**Picking from crystals of space group R3m that contain nitrogen by shear modulus**

Candidates are 14 crystals of space group R3m that contain nitrogen. Want shear modulus at 22.97 GPa, within 3.00 GPa. SevenNet-l3i5 in SevenNet, one at a time.

Below is the formation energy for every candidate, taken from earlier calculations.

```
candidate   formation energy (eV/atom)
Zr2Hf3NO4                      -2.1412
Ga7As5N2                       -0.1443
Zr2Hf3B4N                      -0.7139
HfVCN                          -1.0788
Y2Sc2GaN5                      -1.4161
Y2Sc2AlN5                      -1.5897
GaInAsN                        -0.0752
HfCrCN                         -0.7071
ZnSiN2                         -0.5226
Ti2NbCr2N5                     -1.0544
Ga3In2N5                       -0.2095
Ti2GaN                         -1.2220
HfTi3TaN5                      -1.6089
Y2Sc2InN5                      -1.3878
```

Earlier results on crystals of space group R3m that contain nitrogen: as the formation energy rises, the shear modulus mostly falls. A higher formation energy usually means a lower shear modulus. This guides which candidate to try.

Began with HfVCN, which gives 149.39 GPa.

Over target, so higher formation energy next. Candidate Ga7As5N2, formation energy -0.1443 eV/atom. Result: 23.57 GPa.

This crystal is the one we wanted. Search done after two runs.